The aim here is to find the strain along [0001] under uniaxial stress at which the volume per atom of ZnSnO3 (R3c) reaches 11.343 Å³ within 0.008 Å³, using r2SCAN calculations in the unnamed plane-wave code. Runs are available at 0, +0.75, +1.5 and +2.25 % and at no other settings, which means the setting in question can only be one of these.

The first run, at 0 %, gives 11.240 Å³. It is known that stretching a crystal usually gives it more volume. With the current value too low, this pointed the search toward +0.75 %, and the run there gave 11.281 Å³. The change went the right way but fell short, and a run further along, at +2.25 %, yields 11.362 Å³. Because the target lies between the values found at +0.75 % and +2.25 %, the next setting is +1.5 %, where the result is 11.321 Å³. The settings +1.5 % and +2.25 % sit next to each other and their results enclose 11.343 Å³, but both fall outside the tolerance. Of the two, +2.25 % comes closest, at 11.362 Å³. A straight line drawn between the results meets the target at roughly +1.90 %.

The following table gathers these runs, ordered as they were performed.

```
strain (%),volume per atom (Å³)
0,11.240
0.75,11.281
2.25,11.362
1.5,11.321
```